Which of 14 crystals of three elements has a density of 8.368 g/cm³, within 0.200 g/cm³? To answer this, the density is calculated with LDA in CP2K for one candidate after another.

The known mean atomic mass of all candidates is listed below.

```
candidate	structure	mean atomic mass (u)
Mg5CdO6	Cm	27.5
Ga3AlN4	P-4m2	36.5
Al5In3As8	Amm2	67.4
Fe2SeS	Pmc2_1	55.7
CoNi4Si10	R-3m	38.3
MgSn5Se6	Cmm2	91.0
MgZnF4	I4_1md	27.6
SnPb3Se4	Cmmm	132.0
HgCdTe2	R3m	142.1
InNiSb	half-Heusler	98.4
Ga2SbP	P3m1	73.0
CrSBr	Pmmn	54.7
Ge3SnO8	Immm	38.7
AlIn3As4	Pmmm	83.9
```

For crystals of three elements, earlier results indicate that the density is mostly higher where the mean atomic mass is higher. The choice of candidates follows this trend. A first calculation for Fe2SeS gives a density of 7.423 g/cm³. Since the value is too low, the next choice is AlIn3As4, with a higher mean atomic mass of 83.9 u. The result is 6.461 g/cm³. With AlIn3As4, the value moved away from the target despite the rule of thumb, so the mean atomic mass is not the whole story. The search carries on from here. Since the value is too low, the next choice is SnPb3Se4, with a higher mean atomic mass of 132.0 u. The result is 8.224 g/cm³. SnPb3Se4 meets the target with 8.224 g/cm³, after three runs.